This section determines the strain along [11-20] under uniaxial stress at which K2PtC2 (P-3m1) attains a mean nearest-neighbour distance of 2.125 Å, with a tolerance of 0.001 Å. All runs use PBE in CP2K. Calculations can be run only at the settings 0, +1, +2 and +3 %.

At 0 %, the calculation yields 2.130 Å. The opening run sat at one end of the range of settings. Its value is too high. This leaves only the settings on one side. The search continues with +2 %, which yields 2.120 Å. By a linear estimate, the target lies at about +1.0 %. The closest setting we can use is +1 %, which gives 2.125 Å. The tolerance is satisfied. The search therefore ends.